Which of 12 crystals that contain lanthanum has a transverse speed of sound of 2.648 km/s, within a tolerance of 0.060 km/s? To answer this, the transverse speed of sound is computed for each candidate in turn with PET-OMat-S in UPET.

The table below lists the volume per atom of every candidate, taken from earlier calculations.

| candidate | structure | volume per atom (Å³) |
|---|---|---|
| Ca2LaFeO6 | R-3 | 13.655 |
| LaAuSb2 | P4/nmm | 26.464 |
| LaSi6 | Cmcm | 18.744 |
| La3Fe4Ru4B6 | Fmm2 | 13.198 |
| SrLaBi | I4/mmm | 37.132 |
| LaFeAs2O6 | R3m | 17.316 |
| LaMnCoGe2 | I-4m2 | 18.033 |
| LaMo2B2 | I4/mmm | 15.990 |
| LaCe2Ir9 | R3m | 18.318 |
| NaLaBiI | P4/mmm | 36.391 |
| LiLaVAs2 | Pmmm | 19.805 |
| LaMnPb2 | I4/mmm | 27.743 |

Earlier results for crystals that contain lanthanum show that those with a larger volume per atom mostly have a lower transverse speed of sound, and this tendency guides the choice of candidates.

1. The search begins with NaLaBiI, for which the calculation gives 1.679 km/s.
2. This result is too low, so a crystal with a smaller volume per atom is taken next: LaAuSb2, whose volume per atom is 26.464 Å³. It gives 1.776 km/s.
3. Since the value falls short of the target, the search turns to a crystal with a smaller volume per atom, namely LaMo2B2 (15.990 Å³). The result is 2.861 km/s.
4. A straight line through the last two results places the target at a volume per atom of about 18.046 Å³. Among the remaining candidates, LaMnCoGe2 comes nearest, with 18.033 Å³, and gives 2.608 km/s.

The value lies within the tolerance of the target, and the crystal sought has been identified after four runs.